## Selection by band gap among crystals that contain magnesium

Target: a band gap of 3.1 eV within 0.1 eV, among 10 crystals that contain magnesium. Each candidate is calculated in turn with GLLB-SC in GPAW. Geometries come from a prior relaxation with HSE06.

Each candidate's mean atomic mass is known beforehand and listed below.

| candidate | mean atomic mass (u) |
|---|---|
| MgSe (wurtzite) | 51.64 |
| Mg4Te3S (Cm) | 64.01 |
| Mg5TeSe4 (I4/m) | 56.50 |
| MgCd2HgSe4 (I-42m) | 95.70 |
| Mg3ZnTe4 (P-43m) | 81.09 |
| MgZnPbSe3 (P3m1) | 88.97 |
| MgGeSb2 (I-42d) | 85.11 |
| Mg2ZnCdTe4 (Cm) | 92.10 |
| MgCdS2 (P3m1) | 50.21 |
| Ca5Mg3C16 (Fmmm) | 19.40 |

Earlier results for crystals that contain magnesium show that a higher mean atomic mass mostly goes with a smaller band gap. This guides the choice among the candidates. Starting with MgZnPbSe3 gives 2.4 eV. The result is too low, so Mg3ZnTe4 follows, with a lower mean atomic mass of 81.09 u. It yields 3.1 eV. The result is within the tolerance, and this crystal is the one sought.